At which biaxial strain in the (110) plane does the density of NbO2 (I4_1/amd) come to 6.099 g/cm³, within 0.006 g/cm³? Calculations with LDA, run in SIESTA, are used to find out. Runs can be carried out at -1.5, -1, -0.5 and 0 %, and nowhere in between.

A first run at -1 % yields 6.138 g/cm³.

At this stage the result is too high. It is known that stretching a crystal usually lowers its density, so the search moved to 0 %, which gave 6.065 g/cm³.

A straight line through the last two runs reaches the target at about -0.47 %. The nearest available setting is -0.5 %, which gives 6.102 g/cm³.

This lies within the tolerance, so the search ends here.